# A crystal with a target transverse speed of sound among crystals of space group P-3m1

The aim is to find which of 11 crystals of space group P-3m1 has a transverse speed of sound of 4.36 km/s, within 0.10 km/s. The transverse speed of sound is calculated for one candidate at a time, with PET-OMat-S in UPET 0.3.1. The following table lists the mean atomic mass, which is known for every candidate.

```
candidate	mean atomic mass (u)
CdNiSn2	102
ZrMoN2	54
Hf2NbCN2	82
CaMg2N2	23
Ca3SeS2	44
BaCaLi2As2	57
Ti4Cr2CN	40
ZrNbC2	52
InCu2Ag	87
LiCrTe2	79
ZrAlN2	37
```

Earlier results for crystals of space group P-3m1 point to a relation between mean atomic mass and transverse speed of sound. A higher mean atomic mass mostly comes with a lower transverse speed of sound. The search is guided by this relation.

ZrAlN2 is calculated first. The result is 5.06 km/s. Since the result lies above the target, a crystal with a higher mean atomic mass is taken next: ZrNbC2, at 52 u, which gives 4.82 km/s. A straight line through the last two results puts the target at a mean atomic mass of about 81 u. Of the crystals left, Hf2NbCN2 comes nearest (82 u) and gives 3.63 km/s. A straight line through the last two points indicates a mean atomic mass of about 64 u, and BaCaLi2As2, whose mean atomic mass of 57 u is the nearest among the rest, returns 2.73 km/s. Contrary to expectation, BaCaLi2As2 lies further from the target. This shows that the mean atomic mass alone does not decide the outcome. Being below the target, this calls for a candidate with a lower mean atomic mass. ZrMoN2, at 54 u, gives 4.30 km/s. With this result, the target of 4.36 km/s is met within the tolerance. The crystal sought has thus been found.